This search determines the pressure that brings the Fermi velocity of FeNi (P4/mmm) to 4.336 ×10⁵ m/s (tolerance 0.005 ×10⁵ m/s). Each run is an LDA calculation in Quantum ESPRESSO. Crystal structures were taken from earlier PBEsol relaxations. Runs are available only at 0, 2, 4 and 8 GPa.

The search starts at 0 GPa, where the value is 4.365 ×10⁵ m/s. With the first run at an end of the range and its result too high, the remaining candidates lie on one side. 4 GPa is run next and gives 4.334 ×10⁵ m/s. The value falls inside the tolerance, and the search ends here.